Calculations with r2SCAN in VASP are run on 11 crystals that contain indium in turn. The aim is a band gap of 0.165 eV. The tolerance is 0.030 eV. Each candidate has a mean nearest-neighbour distance from earlier calculations. These values are collected in the following table.

```json
[
  {"candidate": "Sc4InBN6", "structure": "P3m1", "mean nearest-neighbour distance (Å)": 1.98},
  {"candidate": "LiInTe2", "structure": "R3m", "mean nearest-neighbour distance (Å)": 2.73},
  {"candidate": "AlIn2As2N", "structure": "I-4m2", "mean nearest-neighbour distance (Å)": 2.34},
  {"candidate": "Al2In4Sb3As3", "structure": "Cm", "mean nearest-neighbour distance (Å)": 2.63},
  {"candidate": "Al2GaInS6", "structure": "P-6m2", "mean nearest-neighbour distance (Å)": 2.44},
  {"candidate": "InS", "structure": "zinc blende", "mean nearest-neighbour distance (Å)": 2.71},
  {"candidate": "AgInTe2", "structure": "P3m1", "mean nearest-neighbour distance (Å)": 2.77},
  {"candidate": "GaIn3AsP3", "structure": "Amm2", "mean nearest-neighbour distance (Å)": 2.47},
  {"candidate": "AlIn3As2N2", "structure": "C2", "mean nearest-neighbour distance (Å)": 2.16},
  {"candidate": "MnInNi2", "structure": "Heusler", "mean nearest-neighbour distance (Å)": 2.61},
  {"candidate": "InAg9Sn2", "structure": "P-6m2", "mean nearest-neighbour distance (Å)": 2.91}
]
```

Among crystals that contain indium, a larger mean nearest-neighbour distance mostly goes with a smaller band gap. The search uses this to choose the next candidate.

Candidate one is AgInTe2. It yields 0.000 eV. This result is too low. The next candidate therefore has a smaller mean nearest-neighbour distance. It is Al2In4Sb3As3, with a mean nearest-neighbour distance of 2.63 Å. Its result is 0.175 eV. This crystal meets the tolerance. The search among candidates is complete.